We have 9 sulfur-doped crystals and want one whose change in volume per atom is 4.98 %, give or take 0.20 %. We calculate the change in volume per atom for one candidate after another with r2SCAN in the unnamed code.

From earlier calculations we already have the distance to the site's neighbours of each candidate, and we put them in a table.

```
candidate	crystal structure	defect	mean distance to neighbours (Å)
MgTe	R3m	S-doped, cell of 24 atoms	2.526
HfTi7N4	Amm2	S-doped, cell of 24 atoms	2.274
Ga7SbAs3P3	Imm2	S-doped, cell of 28 atoms	2.459
Si5GeN8	Pm	S-doped, cell of 28 atoms	2.156
Ti2AlC	P6_3/mmc	S-doped, cell of 32 atoms	2.265
GaCuSe2	I-42d	S-doped, cell of 32 atoms	2.305
GaSb	zinc blende	S-doped, cell of 32 atoms	2.528
La5Sn3O	I4/mcm	S-doped, cell of 36 atoms	2.690
Ti4TaAl2C3	R3m	S-doped, cell of 40 atoms	2.271
```

If we look at earlier results for sulfur-doped crystals, a larger distance to the site's neighbours mostly comes with a smaller change in volume per atom. We choose the next candidate with that in mind. Our first calculation, for S-doped HfTi7N4, gives a change in volume per atom of 4.25 %. That lands too low. We choose S-doped Ti2AlC, which has a smaller distance to the site's neighbours of 2.265 Å, and get 2.05 %. With S-doped Ti2AlC, we move further from the target instead of closer. So distance to the site's neighbours doesn't decide everything, and we go on. Since we're below the target, we try S-doped Si5GeN8, with its smaller distance to the site's neighbours of 2.156 Å. It gives 4.98 %. We hit the target with S-doped Si5GeN8, at 4.98 %, after three runs.